To find the pressure at which VMoSn2Se8 (P2/m) has a density of 6.710 g/cm³ (within 0.030 g/cm³), I ran a series of LDA calculations in SIESTA 5.4.2. It should be said that the calculations are restricted to 0, 2, 4 and 6 GPa.

At 0 GPa, the calculation gives 6.311 g/cm³. Because pressure raises the density, and the current value is too low, the appropriate next step is 4 GPa. The run there gives 6.730 g/cm³. This lies within the tolerance, so the search ends here.